Matching a required maximum zone-centre phonon frequency without LO shift within crystals of space group P312 that contain fluorine

The target is a maximum zone-centre phonon frequency without LO shift of 571.2 cm⁻¹, with a tolerance of 2.0 cm⁻¹, among 8 crystals of space group P312 that contain fluorine. Each candidate is calculated separately with PET-MAD-S 1.6 in UPET. Every candidate has a known mean atomic mass, shown in the following table.

| candidate | mean atomic mass (u) |
|---|---|
| SrLiAlF6 | 26.17 |
| CaLiAlF6 | 20.89 |
| LiMgAlF6 | 19.14 |
| BaGaAgF6 | 47.66 |
| BaGaCuF6 | 42.73 |
| BaNaGaF6 | 38.23 |
| LiZnAlF6 | 23.70 |
| BaLiGaF6 | 36.44 |

Earlier results for crystals of space group P312 that contain fluorine show that those with a higher mean atomic mass mostly have a lower maximum zone-centre phonon frequency without LO shift. That guides the choice of the next candidate.

The search begins with CaLiAlF6, which gives 577.0 cm⁻¹.

The result is above the target, so I moved to a crystal with a higher mean atomic mass, namely LiZnAlF6 at 23.70 u. It gives 571.7 cm⁻¹.

With this result inside the tolerance, the search is complete after two runs.